Aim: find the share of Ta replaced by V at which Ta2O5 (C2/c) has a volume per atom of 10.86 Å³ (tolerance 0.09 Å³). Method: HSE06, run in the unnamed code. Possible settings for the runs: 0, 25, 50, 75 and 100 % only.

Run 1, at 25 %, gives 11.61 Å³. Result above target, direction not yet known. A further run at 50 % gives 11.14 Å³. The last two runs, joined by a straight line, meet the target at roughly 65 %. Using 75 %, the nearest available, gives 10.81 Å³. This is close enough to 10.86 Å³, so the search ends here, after three runs.